### Finding the volume per atom that gives GaN (rock salt) a desired pressure

At which volume per atom does the pressure of GaN (rock salt) come to 1 GPa, within a tolerance of 1 GPa? To answer this, a series of HSE06 calculations was run in VASP 6.6.1. Calculations are available only at 9.318, 9.528, 9.54, 9.735 and 10.124 Å³, so the answer can be given only in terms of these settings.

The first setting tried is 9.528 Å³, which gives -4 GPa.

It is established that a smaller volume means a higher pressure. As the value found up to this point is too low, the search continued at 9.318 Å³, where the calculation gave 1 GPa. This lies within the tolerance of the target, and the search therefore ends here.